At what volume per atom does V (fcc) have a pressure of 17.1 GPa, within 2.0 GPa? BLYP runs in the unnamed code are used to find out. The available settings are 12.606, 13.179, 15.471 and 16.043 Å³, and nothing in between can be run.

Run one: 16.043 Å³, giving -14.6 GPa. Because a smaller volume means a higher pressure, a value that is too low calls for a move toward 13.179 Å³. There the result is 15.8 GPa. Close enough to 17.1 GPa. The search stops after two runs.